The question is at which biaxial strain in the (110) plane the volume per atom of K2La2Ti3O10 (I4/mmm) reaches 13.66 Å³, within 0.03 Å³. We answer it with MACE-MPA-0 calculations in MACE 0.3.16. Any run has to use one of -0.8, 0, +0.8 and +1.6 %. Settings in between are not available.

We start at 0 % and get 13.56 Å³. So far the result is too low. The physics helps here: stretching a crystal usually gives it more volume. Following that, we run +0.8 % and obtain 13.73 Å³. So the search ends without a match. 0 % and +0.8 % are adjacent settings that bracket 13.66 Å³, but neither is close enough. Of the two, +0.8 % is closer, giving 13.73 Å³. A linear estimate puts the crossing at about +0.47 %.